Share of N replaced by P and the density of WN2 (P-6m2)

The share of N replaced by P required for WN2 (P-6m2) to have a density of 11.184 g/cm³, within a tolerance of 0.200 g/cm³, is found through a series of PBEsol calculations in the unnamed plane-wave code. Calculations are available only at the settings 0, 25, 50, 75 and 100 %.

The opening run is made at 100 % and gives 8.417 g/cm³. The value from the first run, made at the end of the available range, is too low. The search accordingly moves to the settings that remain on one side, beginning with 50 %, which gives 10.429 g/cm³.

A linear estimate from the last two results places the target near 31 %. The closest setting available, 25 %, yields 11.209 g/cm³. This value lies within the tolerance of the target, so the search stops here.